# Maximum zone-centre phonon frequency without LO shift of ZrTiO4 (I-4m2) as a function of biaxial strain in the (001) plane

At which biaxial strain in the (001) plane does the maximum zone-centre phonon frequency without LO shift of ZrTiO4 (I-4m2) come to 664.82 cm⁻¹? The answer is found by calculations with PBEsol+D3(BJ)-ATM in the unnamed code. A deviation of up to 3.00 cm⁻¹ is accepted. Only the settings -1, 0, +1 and +2 % are available for runs.

At +1 %, the first run gives 645.30 cm⁻¹. This value is too low. A single run does not show which direction raises it. A second run is therefore made at -1 %. It gives 687.18 cm⁻¹. The last two results define a straight line. This line meets the target at about +0.1 %. The next run uses the nearest setting, 0 %, and gives 666.68 cm⁻¹. The target of 664.82 cm⁻¹ is reached within the tolerance. The search stops after three runs.